We want the pressure at which KTaSO2 (P4/mmm) has a mean nearest-neighbour distance of 2.249 Å. A tolerance of 0.004 Å is allowed. The runs use PBE in VASP. The setting is limited to a fixed set. It can take 0, 5, 10, 15 and 20 GPa, and nothing in between.

The first run is at 0 GPa. It gives 2.282 Å. The current result is too high. We know that pressure usually brings the atoms closer together. So we move to 5 GPa. The result there is 2.258 Å.

Right direction, too short a step. Next run: 10 GPa. Result: 2.237 Å. We stop here with no setting found. The results for 5 GPa and 10 GPa lie on either side of 2.249 Å, and no setting lies between them. Both miss the tolerance. The closest result is 2.258 Å, from 5 GPa. The target would be reached at about 7.1 GPa on a straight line.